## Finding a crystal with a set shear modulus among crystals that contain antimony

Which of 15 crystals that contain antimony had a shear modulus of 73.37 GPa, within 2.00 GPa? We calculated one candidate after another with SevenNet-l3i5 in SevenNet.

The table below lists the formation energy of each candidate from earlier calculations.

```
candidate              formation energy (eV/atom)
La4BiSb (Cmcm)                             -0.838
Na2TaSbO6 (R-3)                            -2.119
Bi2SbAs3 (Cm)                               0.044
CdSbO3 (R3)                                -1.210
GaAg6Sb (Pmm2)                              0.006
Al2GaInSb2As2 (C2)                         -0.253
In2Ni6BiSb (Pmm2)                          -0.042
ScPtSb (half-Heusler)                      -1.187
Ga5Sb2PN2 (Cm)                              0.012
Al5InSb2As4 (Pmm2)                         -0.334
Ag2Sb8O21 (C2/m)                           -1.061
BaTiSb2 (I4/mmm)                           -0.686
HfTa3Mn2Sb2 (Pm)                           -0.056
LaTi2SbO6 (Cm)                             -2.605
BaNa2CdSb2 (Pmc2_1)                        -0.637
```

In earlier results for crystals that contain antimony, the shear modulus was mostly lower when the formation energy was higher. The candidates were chosen with this in mind. The first candidate was La4BiSb, with a shear modulus of 15.12 GPa. Since the result was too low, we chose Na2TaSbO6, with a lower formation energy of -2.119 eV/atom. It gave 74.73 GPa. That matched the target of 73.37 GPa, so the search stopped after two runs.